**Screening crystals of four elements by effective hole mass**

Calculations in VASP 6.6.1 with mBJ give the effective hole mass of one candidate at a time. The search covers 11 crystals of four elements. The target is 1.58 mₑ, within 0.05 mₑ. The structures were relaxed beforehand with r2SCAN, a different method. From earlier calculations, we already have the band gap for each candidate:

| candidate | structure | band gap (eV) |
|---|---|---|
| CaAg2SiS4 | I222 | 1.6 |
| CsHgAs3O6 | R3 | 2.7 |
| LaYAl2O6 | Imm2 | 5.0 |
| CaHgSO | P6_3mc | 2.1 |
| Si5Ge2PbC4 | R3 | 0.6 |
| Mg2GaAgSe4 | Pmn2_1 | 2.7 |
| AlAgTeS | C2 | 1.9 |
| AlIn3Sb2P2 | Cmm2 | 0.7 |
| MgZn4CdO6 | Cm | 2.4 |
| ZrSn2Pb3O9 | Pmm2 | 2.8 |
| Sr2HfTiO6 | Amm2 | 3.5 |

For crystals of four elements, earlier results help. When the band gap is larger, the effective hole mass is mostly larger as well. The choice follows this trend. We start with MgZn4CdO6. The result is 1.15 mₑ. Below target, so the search turns to a larger band gap. Sr2HfTiO6 has 3.5 eV and gives 1.59 mₑ. It meets the tolerance. This crystal is the answer, found after two runs.